In this part we want to find which of 14 crystals that contain cadmium has a band gap of 1.924 eV, within 0.100 eV. The band gap is calculated for one candidate at a time with PBE0 in the unnamed plane-wave code. The structures we used were relaxed beforehand with a different method, PBE.

For every candidate the mean atomic mass is already known, and we list it here.

| candidate | mean atomic mass (u) |
|---|---|
| AlInCdO4 (R3m) | 45 |
| ZnCd3O4 (C2/m) | 58 |
| Zn3Cd2PbSe6 (Cm) | 92 |
| CdS (P6_3mc) | 72 |
| NbVZnCdO7 (P1) | 39 |
| Cd3Hg2SeS4 (R3m) | 95 |
| Zn2Cd2Te3Se (R3m) | 102 |
| ScInCdO4 (R3m) | 48 |
| CdHg5S6 (Pm) | 109 |
| Zn3CdHgPbSe6 (Cm) | 99 |
| CdSi2SnO7 (C2) | 36 |
| Mg2CdO3 (P-3m1) | 35 |
| V2Cd2O7 (C2/m) | 40 |
| Nb2ZnCdO7 (C2) | 43 |

Earlier results for crystals that contain cadmium show that those with a higher mean atomic mass mostly have a smaller band gap. We used this to guide which candidate to try. We started with AlInCdO4, which gives 3.061 eV. Since this is too high, the next candidate should have a higher mean atomic mass. We chose CdS (72 u) and got 2.709 eV. This is too high, so next we tried a crystal with a higher mean atomic mass: Zn3Cd2PbSe6, whose mean atomic mass is 92 u. It gives 2.700 eV. The value is above the target, so we picked CdHg5S6, which has a higher mean atomic mass (109 u). Its result is 1.205 eV. The linear estimate from the last two results is a mean atomic mass of about 101 u. We chose Zn2Cd2Te3Se, the nearest of those left at 102 u, and got 1.907 eV. This matches 1.924 eV within the tolerance, so the search is over.